This search goes through 11 crystals that contain tin for a longitudinal speed of sound of 4.3 km/s, within 0.1 km/s. SevenNet-0 calculations in SevenNet treat one candidate at a time.

Each candidate's mean nearest-neighbour distance is already known from earlier calculations, as listed below.

```
candidate	mean nearest-neighbour distance (Å)
Mg2SnF6 (P-62m)	2.0745
ZnSnSbAs (I2_12_12_1)	2.5873
HfSi2SnO8 (I-4m2)	1.7251
CdSn2Pb3Te6 (Cmmm)	3.1422
SnO2 (Pbca)	2.0759
Sn2SeS (R-3m)	2.9561
Cd4SiSnO8 (C2/m)	1.9990
Li4Mg2Sn2SeS7 (P1)	2.4436
SiGeSn2O8 (P1)	1.7728
Mg2Sn (antifluorite)	2.9511
CuAg2Sn (P3m1)	2.7798
```

Among crystals that contain tin, a larger mean nearest-neighbour distance has mostly gone with a lower longitudinal speed of sound in earlier results. The choice follows this trend.

First: ZnSnSbAs. Result: 3.4 km/s.

The last result is too low. A smaller mean nearest-neighbour distance points to SnO2 (2.0759 Å), which gives 6.1 km/s.

The last two results, joined by a straight line, reach the target at a mean nearest-neighbour distance of about 2.4168 Å. Of those left, Li4Mg2Sn2SeS7 (2.4436 Å) is closest. It gives 4.3 km/s.

This is the crystal that was looked for, so the search ends.